## Adjusting pressure to reach a target maximum zone-centre phonon frequency without LO shift for AlRu (CsCl type)

The aim here is to find the pressure for which AlRu (CsCl type) has a maximum zone-centre phonon frequency without LO shift of 323 cm⁻¹, to within 2 cm⁻¹. Calculations were carried out with CP2K at the PBE level. Runs are available at 0, 3, 6 and 12 GPa and at no other settings.

We began at 0 GPa, which yields 306 cm⁻¹.

An undershoot at the very first run, which used the outermost setting, leaves a single direction open. Moving one step in that direction, to 6 GPa, gives 323 cm⁻¹. With the target of 323 cm⁻¹ now matched within the tolerance, the search ends after two runs.